## A search among crystals that contain calcium for a chosen shear modulus

Which of 14 crystals that contain calcium has a shear modulus of 19.4 GPa, within 2.0 GPa? The shear modulus is calculated for one candidate at a time, with MACE-MPA-0 in MACE.

Below is the formation energy of each candidate, taken from earlier calculations.

| candidate | structure | formation energy (eV/atom) |
|---|---|---|
| Ca2SiO4 | P2_1/c | -3.222 |
| CaCu2GeSe4 | I-4 | -0.585 |
| Ca3Zn2O5 | R-3m | -2.396 |
| BaCaAl4Ga4 | Cmmm | -0.356 |
| Ca3Au8 | Im-3m | -0.492 |
| SrCa3 | Cu3Au type | 0.012 |
| CaZnPt3O8 | R3m | -1.206 |
| Ca3Ru2O7 | I4/mmm | -2.047 |
| Ca4AlGa3Si4H4 | P3m1 | -0.419 |
| CaGdCuO4 | I4mm | -2.352 |
| BaCa2P2 | Cmc2_1 | -1.090 |
| CaB6 | Pm-3m | -0.420 |
| Ca2SnPbO6 | P4/mmm | -1.911 |
| CaMg9Fe2 | P6/mmm | 0.151 |

Earlier results for crystals that contain calcium show a trend. Those with a higher formation energy mostly have a lower shear modulus. This guides the choice.

1. We start with Ca4AlGa3Si4H4. The result is 38.5 GPa.
2. The value is above the target. Next is CaMg9Fe2, with a higher formation energy of 0.151 eV/atom. It gives 20.1 GPa.

Close enough. This is the crystal with a result near 19.4 GPa, and no more candidates are needed.